The goal is to find the strain along [0001] under uniaxial stress that brings the uniaxial stress of GaAlN2 (P3m1) to 4.2 GPa, with a tolerance of 0.8 GPa. Each run is a MACE-MPA-0+D3(BJ) calculation in MACE 0.3.16. The available runs cover -2.4, -1.2, +1.2 and +2.4 %, and no other settings.

Our first run is at -1.2 %. The result is -3.9 GPa. The current value is too low. We know that more stretching needs more tensile stress. That points to +1.2 % as the next setting, and it gives 4.3 GPa. This is within the tolerance, so the search ends here.